### Selecting from crystals that contain oxygen a crystal with a chosen Young's modulus

Here the search runs over 12 crystals that contain oxygen. The aim is a Young's modulus of 127.6 GPa, within 8.0 GPa, and each candidate is calculated separately with SevenNet-l3i5+D3(BJ) in SevenNet. Previous calculations provide the formation energy for all candidates. They are shown in the table that follows.

```
candidate  structure  formation energy (eV/atom)
Ca2TaAlO6     P4/mmm                     -3.0811
TiSiO4         F-43m                     -2.8426
ZnSiO3          Imm2                     -2.1389
AlInCu2O4       C2/m                     -1.5690
SiCO4         C222_1                     -1.8338
ScAlO3            R3                     -3.2860
Cs3RbO2         R-3m                     -1.0791
NaBiO3          R-3c                     -1.1892
Sc2TaNbO8         Cm                     -3.1050
Al2PO5           P-1                     -2.5339
Zr3Hf2O10       R-3m                     -3.4339
LiPbBO4          I-4                     -1.7057
```

Within crystals that contain oxygen, earlier results show a higher formation energy mostly paired with a lower Young's modulus, and this is what guides the choice here.

1. The first candidate is Ca2TaAlO6, whose Young's modulus comes out as 257.6 GPa.
2. Since the value is too high, the next candidate is LiPbBO4, with a higher formation energy of -1.7057 eV/atom. Its result is 79.0 GPa.
3. By a linear estimate the target should lie at a formation energy of about -2.0800 eV/atom. No remaining candidate is closer than ZnSiO3, at -2.1389 eV/atom, and its result is 215.5 GPa.
4. A linear estimate from the last two results places the target near a formation energy of -1.8599 eV/atom. The closest candidate left is SiCO4, with -1.8338 eV/atom. It yields 125.3 GPa.

This crystal satisfies the search, which ends here after four runs.